## Screening crystals that contain magnesium for a target minimum direct gap

The search covers 9 crystals that contain magnesium and looks for a minimum direct gap of 1.23 eV within 0.20 eV. Each candidate is calculated in turn with revPBE+D3(BJ) in GPAW. All calculations use structures relaxed earlier with PBE.

Candidates and their known mean atomic mass:

| candidate | mean atomic mass (u) |
|---|---|
| CaLi2MgP2O8 (P-3) | 19.16 |
| MgSnAs2 (I-42d) | 73.21 |
| CsMgBr3 (P6_3/mmc) | 79.39 |
| Li2MgPbP2O8 (P-3) | 31.09 |
| SrLi2MgP2O8 (P-3) | 22.55 |
| BaLi2MgP2O8 (P-3) | 26.10 |
| MgGeN2 (R-3m) | 31.24 |
| MgZnGeO4 (I2_12_12_1) | 32.33 |
| MgCdSn2O6 (R3) | 47.01 |

Within crystals that contain magnesium, candidates with a higher mean atomic mass have mostly shown a smaller minimum direct gap in earlier results, which directs the selection. The first candidate is BaLi2MgP2O8, with a minimum direct gap of 5.95 eV. Next, with a higher mean atomic mass: MgSnAs2 (73.21 u), giving 0.48 eV. To raise the result, MgZnGeO4 is tried, with a lower mean atomic mass of 32.33 u. It gives 2.67 eV. Since the value is too high, the next candidate is MgCdSn2O6, whose mean atomic mass is higher (47.01 u). Result: 1.70 eV. The search ended without a match. Based on the results so far and the search rule, the wanted crystal should have a mean atomic mass between 47.01 u and 73.21 u, but no untried candidate falls in that range. The closest result was that of MgCdSn2O6, at 1.70 eV.